We want the biaxial strain in the (001) plane at which SrTe (rock salt) has a band gap of 1.510 eV. A deviation of up to 0.008 eV is acceptable. The calculations use PBEsol in VASP 6.6.1. Runs are available only at -1.6, -0.8, 0, +0.8 and +1.6 %.

We begin at 0 %. The result is 1.550 eV. The value lies above the target. One point does not fix the direction. So we try -1.6 % next, which gives 1.456 eV. A linear estimate from the last two runs points to about -0.68 %. The closest setting we can use is -0.8 %. The result there is 1.504 eV. The target was 1.510 eV. This result lies within the tolerance, so we stop after three runs.